**Target ionisation energy: a search over films with (110) faces**

Which of 11 films with (110) faces has an ionisation energy of 6.044 eV, within 0.100 eV? The ionisation energy is calculated one candidate at a time with rSCAN in VASP 6.6.1. Before these calculations, all structures had been relaxed with r2SCAN.

The band gap of each candidate is known from earlier calculations:

```
candidate	crystal structure	film	band gap (eV)
KCl(110)	rock salt	6.6 Å	4.86
CdO(110)	zinc blende	10.8 Å	0.66
Mg2Ge(110)	antifluorite	9.0 Å	0.54
SiGeO4(110)	C222_1	14.9 Å	4.90
SrCaPCl(110)	P4/mmm	9.1 Å	1.15
TiO2(110)	P4_2/mnm	16.2 Å	2.00
ZrSnS4(110)	Imma	7.7 Å	1.15
Ba2S3(110)	I4_1md	8.3 Å	2.42
GaSb(110)	zinc blende	13.0 Å	0.62
ZnCu2GeSe2S2(110)	Pmn2_1	10.0 Å	1.26
Si(110)	Ia-3	7.0 Å, H-capped	1.35
```

Earlier results for films with (110) faces show that those with a larger band gap mostly have a higher ionisation energy. This guides the choice.

1. The first candidate is SiGeO4(110). Its ionisation energy comes out at 8.669 eV.
2. This is too high. A crystal with a smaller band gap is next: Ba2S3(110), with 2.42 eV. It gives 4.649 eV.
3. The result falls short of the target. We move to KCl(110), with a larger band gap of 4.86 eV, and get 5.976 eV.

This crystal matches the target. No further candidates are needed.